Screening crystals that contain sulfur by volume per atom

Search over 12 crystals that contain sulfur for a volume per atom of 20.2 Å³, within 0.3 Å³. One PBEsol+D3 calculation per candidate, run in GPAW. The table lists the mean atomic mass, known beforehand, for each candidate.

| candidate | mean atomic mass (u) |
|---|---|
| AlBiS3 (R3c) | 66.43 |
| Hg4Te2SeS (P-42m) | 146.07 |
| Na3PS4 (I-43m) | 28.52 |
| MgCdS2 (P-4m2) | 50.21 |
| ZnS (P6_3mc) | 48.72 |
| TeSO6 (R-3) | 31.96 |
| SnSeS (P3m1) | 76.58 |
| MgS (rock salt) | 28.18 |
| GeSeS (P3m1) | 61.22 |
| InBiS3 (R3c) | 84.00 |
| Al2SeS (R3m) | 41.25 |
| MgZn2S3 (P3m1) | 41.87 |

The choice of candidates follows a trend seen earlier for crystals that contain sulfur. Those with a higher mean atomic mass mostly have a larger volume per atom.

The search starts at TeSO6, which gives a volume per atom of 9.4 Å³.

To bring the value up, InBiS3 is chosen for its higher mean atomic mass (84.00 u). Result: 23.8 Å³.

Linear estimate: target near mean atomic mass 70.99 u. AlBiS3, at 66.43 u, is closest among those left and gives 20.6 Å³.

A linear estimate puts the target at a mean atomic mass of about 64.23 u. GeSeS comes nearest with 61.22 u and yields 20.1 Å³.

That is within the tolerance around the target of 20.2 Å³, so this crystal is the answer. The search took four runs.